The task: find the biaxial strain in the (0001) plane at which the volume per atom of SnSeS (P3m1) comes to 24.858 Å³, within 0.030 Å³. The runs use PBE+D3 in SIESTA. For this search, the available settings are -1.6, -0.8, 0, +0.8 and +1.6 %. Values in between cannot be calculated.

At −1.6 %, the first run gives 24.270 Å³. We know that stretching a crystal usually gives it more volume. The current value is too low. This points to −0.8 % as the next setting. The result is 24.477 Å³. Next comes a linear estimate. The last two runs point to about +0.67 %. At +0.8 %, the closest setting, the result is 24.784 Å³.

The change helped, but the target is not reached yet. Next is +1.6 %, further along. It gives 24.874 Å³. Close enough. The target of 24.858 Å³ is reached, and the search ends after four runs. Exactly 24.858 Å³ lies at about +1.458 %, interpolated between runs.